Crystals that contain tellurium: identification of a crystal with a target transverse speed of sound

Among 11 crystals that contain tellurium, one with a transverse speed of sound of 2.2 km/s (tolerance 0.1 km/s) is sought. Each candidate is calculated in turn at the SevenNet-l3i5 level in SevenNet. Values of mean nearest-neighbour distance for each candidate, from earlier calculations, are listed below.

| candidate | structure | mean nearest-neighbour distance (Å) |
|---|---|---|
| Sn4TeS7 | R3m | 2.6338 |
| Bi2TeC | Cm | 2.6589 |
| Ga3Te2S | P-3m1 | 2.7815 |
| NbTeF2 | P4/mmm | 2.2383 |
| Sn4TeSe3 | Cmmm | 3.0360 |
| ZnCu2GeTeSe3 | P1 | 2.4529 |
| Mg6TeSO12 | R-3 | 1.8878 |
| Ga3In3Te5Se | Pm | 2.9493 |
| LiAlTe2 | R-3m | 2.8726 |
| Zn5TeSe2S2 | Imm2 | 2.4283 |
| AlGaIn2Te3Se | Immm | 2.8684 |

In earlier results for crystals that contain tellurium, mean nearest-neighbour distance and transverse speed of sound mostly change in opposite directions. Candidates are chosen accordingly. For NbTeF2, the first candidate, the calculated transverse speed of sound is 2.7 km/s. Too high. Moving to a larger mean nearest-neighbour distance, the next run is ZnCu2GeTeSe3 (mean nearest-neighbour distance 2.4529 Å), with a result of 1.9 km/s. Fitting a straight line to the last two points, the target corresponds to a mean nearest-neighbour distance near 2.3724 Å. Zn5TeSe2S2, at 2.4283 Å, is the nearest candidate left and yields 2.2 km/s. With this result the target of 2.2 km/s is met. This is the crystal sought.